Goal: a maximum zone-centre phonon frequency without LO shift of 158.5 cm⁻¹, within 20.0 cm⁻¹, among 15 crystals that contain ruthenium. One candidate per run, calculated with SevenNet-l3i5 in SevenNet. Each candidate's volume per atom, as obtained in earlier calculations, is given here.

| candidate | structure | volume per atom (Å³) |
|---|---|---|
| Ti2CuRu | P4/mmm | 14.79 |
| Ni3Ir2RuSi3 | Amm2 | 12.42 |
| VFeRu2 | Heusler | 13.54 |
| TiRuPb2O6 | I4/m | 12.58 |
| Co2NiRu3 | P4/mmm | 12.07 |
| MgRuO3 | R-3 | 10.82 |
| Ni2RuMo3Si3 | P3m1 | 14.99 |
| AlNiRu2 | Heusler | 12.98 |
| RuSnPb2O6 | P4/mmm | 13.37 |
| FeRu2Bi | Heusler | 16.00 |
| VRuO4 | Cmmm | 10.71 |
| NiRu5Si3Ge3 | Imm2 | 13.18 |
| TaRuO4 | Cmmm | 11.42 |
| IrRuSiGe | P4mm | 13.93 |
| Co2Ni2RuSi10 | R-3m | 13.43 |

Within crystals that contain ruthenium, candidates with a larger volume per atom have mostly shown a lower maximum zone-centre phonon frequency without LO shift in earlier results, which directs the selection.

1. First, Co2Ni2RuSi10 is calculated. Its maximum zone-centre phonon frequency without LO shift is 431.4 cm⁻¹.
2. To lower the result, Ni2RuMo3Si3 is tried, with a larger volume per atom of 14.99 Å³. It gives 382.3 cm⁻¹.
3. The result lies above the target, so the search moves to a larger volume per atom. FeRu2Bi, at 16.00 Å³, gives 147.7 cm⁻¹.

With this crystal the target 158.5 cm⁻¹ is met, and the search ends after three runs.